For Cs2Sn2Br3Cl3 (P4mm), the aim is an effective hole mass of 0.180 mₑ, within 0.004 mₑ, by adjusting the biaxial strain in the (110) plane. Each run is calculated with PBEsol in VASP. Runs could be performed at -0.8, 0, +0.8 and +1.6 % and at no other settings.

The first run, at 0 %, gives 0.148 mₑ. The value falls short of the target, and the way to go is not yet known. A run at −0.8 % gives 0.120 mₑ. Drawn through the last two runs, a straight line meets the target at about +0.91 %. The next run is at +0.8 %, the nearest setting, and gives 0.181 mₑ. With this value inside the tolerance, no further runs are needed.

All runs are collected in the table below, in chronological order.

```
strain (%)	hole mass (mₑ)
0	0.148
-0.8	0.120
0.8	0.181
```